**Setting the maximum zone-centre phonon frequency without LO shift of MgScSe2I (I-4m2) with the pressure: a worked example**

Here is our question. At which pressure does the maximum zone-centre phonon frequency without LO shift of MgScSe2I (I-4m2) reach 349 cm⁻¹, within 2 cm⁻¹? We answer it with LDA calculations in SIESTA. Keep in mind that only a few settings are available. They are 0, 1.5, 3, 4.5 and 6 GPa.

At 0 GPa, the first calculation yields 313 cm⁻¹. A result that is too low at the outermost setting leaves only one direction open. The subsequent run therefore used 3 GPa, for which the value was 338 cm⁻¹. A linear estimate from the last two runs points to about 4.3 GPa. We cannot use that exact value. The closest setting is 4.5 GPa, and it gives 349 cm⁻¹. This value lies within the tolerance. The search ends after three runs.